We looked for the strain along [100] under uniaxial stress at which the transverse strain of CuF2 (Pbca) comes to -0.24 %, allowing a tolerance of 0.04 %. Each run used r2SCAN+D3(BJ) in the unnamed code. Calculations are available only at the following settings: -1, -0.5, +0.5 and +1 %.

The search begins at -0.5 %, which gives 0.22 %.

The value so far is too high. Since a crystal that is stretched in one direction usually shrinks across it, the next setting to try is +0.5 %, which gives -0.21 %.

This is within the tolerance of the target, so the search stops here after two runs.